Which biaxial strain in the (11-20) plane gives SrCe2PbO6 (R3) the wanted density

Search log for SrCe2PbO6 (R3): which biaxial strain in the (11-20) plane gives a density of 6.984 g/cm³, with a tolerance of 0.010 g/cm³? Each point is a PBEsol calculation in VASP. Runs can be done at -3, -2, -1 and 0 % only.

Run 1, at 0 %, comes out at 6.917 g/cm³. Current result is too low, and stretching a crystal usually lowers its density. That points to -2 %, which comes out at 7.069 g/cm³. Fitting a straight line to the last pair of runs points to about -0.9 %. At -1 %, the nearest setting on offer, the result is 6.990 g/cm³. Close enough to 6.984 g/cm³. Done after three runs.